# Matching a target minimum direct gap within a set of crystals of space group R3m

Which of 13 crystals of space group R3m has a minimum direct gap of 0.33 eV, to within 0.06 eV? To answer this, candidates are calculated one after another with rVV10 in the unnamed plane-wave code. Earlier calculations provide the mean nearest-neighbour distance for every candidate, as given in the following table.

\begin{tabular}{lr}
\hline
candidate & mean nearest-neighbour distance (Å) \\
\hline
GeBiSbSe4 & 2.86 \\
BiSbTeSe2 & 2.97 \\
GeSb2S4 & 2.69 \\
MoO2 & 2.05 \\
SeCO & 1.36 \\
GeSnTeSe & 2.89 \\
WO2 & 2.07 \\
Al2TeSe & 2.58 \\
ScGeSbTe4 & 2.97 \\
WS2 & 2.44 \\
GeAs2Te2S2 & 2.73 \\
Ge4SnTe4Se & 2.88 \\
Ge4SnTe4S & 2.85 \\
\hline
\end{tabular}

Since earlier results for crystals of space group R3m show a smaller minimum direct gap mostly where the mean nearest-neighbour distance is larger, the candidates are chosen with this in view.

Starting with GeBiSbSe4, one obtains a minimum direct gap of 0.42 eV. The value is above the target. A larger mean nearest-neighbour distance is therefore sought, and GeSnTeSe (2.89 Å) is calculated next, giving 0.49 eV. Contrary to expectation, the result for GeSnTeSe moves away from the target. Since the mean nearest-neighbour distance does not account for everything, the search is continued. Since the result is too high, the search moves to a larger mean nearest-neighbour distance. The candidate BiSbTeSe2, whose mean nearest-neighbour distance is 2.97 Å, gives 0.30 eV. The search among the crystals is therefore complete, with this crystal meeting the target of 0.33 eV.